## Finding the biaxial strain in the (0001) plane that gives MoTeS (P3m1) a chosen volume per atom

Runs with rev-vdW-DF2 in Quantum ESPRESSO 7.5 are used to find the biaxial strain in the (0001) plane that brings the volume per atom of MoTeS (P3m1) to 21.485 Å³, within 0.020 Å³. Calculations are available only at 0, +0.5, +1 and +1.5 %.

The search starts at +0.5 %, which gives 21.662 Å³. So far the result is too high, and stretching a crystal usually gives it more volume. The search therefore continues with 0 %, giving 21.492 Å³. This meets the target of 21.485 Å³ within the tolerance after two runs.